The question taken up next concerns AgIrW2 (Pmm2): which pressure gives it a lattice parameter a of 2.768 Å, to within 0.002 Å? It is settled by calculations with PBE in Quantum ESPRESSO. Calculations are available at 0, 3, 6 and 12 GPa and at no other settings.

We begin at 0 GPa, where the calculation yields 2.784 Å. So far the result is too high. It is known that pressure usually shortens the lattice parameters, and this points the search toward 3 GPa. The value there is 2.774 Å. Fitting a straight line to the last two runs gives an estimate of about 4.8 GPa for the target. With 6 GPa as the nearest available setting, the result is 2.764 Å. The neighbouring settings 3 GPa and 6 GPa bracket the target of 2.768 Å, yet neither result lies within the tolerance. The closer of the two is 6 GPa, with 2.764 Å. A straight line between the two results reaches the target at about 4.8 GPa.